# Matching a desired formation energy within a set of crystals that contain cadmium

Among 9 crystals that contain cadmium, I looked for one with a formation energy of -0.255 eV/atom within 0.040 eV/atom, calculating the formation energy with PBEsol in VASP for one candidate at a time.

The following table gives the previously calculated mean nearest-neighbour distance for each candidate.

| candidate | structure | mean nearest-neighbour distance (Å) |
|---|---|---|
| Cd2SiO4 | spinel | 1.8522 |
| K2SrCdSb2 | Pmc2_1 | 3.1622 |
| Zn2CdO3 | P3m1 | 2.0110 |
| Cd2Cu3Se2S3 | R3m | 2.3411 |
| Mg3CdI2N2 | Cmm2 | 2.2656 |
| ZnCdAsBr | R3m | 2.4921 |
| La3CdHg2 | P-3m1 | 3.2860 |
| Ga4CdSb4Se | R3m | 2.6068 |
| CdCuSb | half-Heusler | 2.7143 |

I chose candidates using a trend seen in earlier results for crystals that contain cadmium: those with a larger mean nearest-neighbour distance mostly also have a higher formation energy.

I began with Ga4CdSb4Se and found a formation energy of -0.202 eV/atom. The result lies above the target, which calls for a smaller mean nearest-neighbour distance. I took ZnCdAsBr, at 2.4921 Å, and its calculation gave -0.264 eV/atom. This matches the target of -0.255 eV/atom within the tolerance, so the search ended here after two runs.